The question was at which share of Se replaced by S the lattice parameter b of Ga2Se5 (C2/m) reached 3.6772 Å, within 0.0100 Å. We answered it with MACE-MPA-0+D3(BJ) calculations in MACE 0.3.16. The available settings were 0, 40, 60, 80 and 100 %. No others could be used.

The search began at 80 %, which gave 3.6574 Å. The value lay below the target. One run could not tell us which way to move. At 100 %, we got 3.5790 Å. The last step went the wrong way. We crossed to the other side, to 40 %. It gave 3.7198 Å. A straight line through the last two runs reached the target at about 58 %. The nearest available setting was 60 %. It gave 3.6814 Å. This was within the tolerance. The search stopped.